We want to find the pressure at which V2O5 (Pmmn) has an electronic permittivity of 5.239, give or take 0.010. The runs use r2SCAN+D3(BJ)-ATM in the unnamed plane-wave code. Calculations are possible at 0, 0.5, 1 and 2 GPa, and at no other settings.

Running at 0 GPa first, we obtain 5.135.

With the first run at the end of the range already too low, every remaining candidate lies on one side. The workflow picks 1 GPa and obtains 5.277.

A straight line through the last two runs reaches the target at about 0.73 GPa. The nearest available setting is 0.5 GPa, which gives 5.210.

Neither 0.5 GPa nor 1 GPa gives a result within the tolerance, although the target 5.239 lies between them and no setting sits in between. We report 0.5 GPa as the closest, with 5.210. Drawing a straight line between the two results suggests the target would be reached near 0.72 GPa.